For CuPt (R-3m), the volume per atom is to be brought to 13.44 Å³, within 0.04 Å³, by choice of pressure. Each run is a calculation with MEAM in LAMMPS. The calculations are restricted to the settings 0, 3, 6, 9 and 12 GPa.

The first run, at 3 GPa, gives 13.61 Å³.

The value so far is too high. Since pressure lowers the volume per atom, the next run uses 9 GPa. It gives 13.24 Å³.

A line through the last two points meets the target at about 5.8 GPa. The run at 6 GPa, the nearest setting, yields 13.42 Å³.

This meets the target 13.44 Å³ within the tolerance. The search ends, having taken three runs.